## Matching a target work function within a set of sheets that contain titanium

Among 10 sheets that contain titanium, the goal is a work function of 6.3 eV, within 0.1 eV. Candidates are calculated individually with LDA using SIESTA.

Here is the mean nearest-neighbour distance for each candidate, taken from earlier calculations:

| candidate | form | mean nearest-neighbour distance (Å) |
|---|---|---|
| TiTe2 | single layer | 2.74 |
| TiSnS4 | 2 layers | 2.44 |
| HfTiTe2Se2 | single layer | 2.63 |
| TiSeS | 3 layers | 2.44 |
| TiSnSe4 | single layer | 2.58 |
| TiWTe4 | single layer | 2.73 |
| TiSiTe | single layer | 2.64 |
| TiVTe4 | single layer | 2.70 |
| TiSnSe3S | single layer | 2.52 |
| ZrTiSnSe6 | single layer | 2.59 |

For sheets that contain titanium, earlier results show that those with a larger mean nearest-neighbour distance mostly have a smaller work function. That helps decide which candidate to try next.

For the first calculation I took HfTiTe2Se2. The result is 5.1 eV. That falls short, so the next candidate is TiSnS4, with a smaller mean nearest-neighbour distance of 2.44 Å. Its result is 6.3 eV. So this is the one, and the search ends after two runs.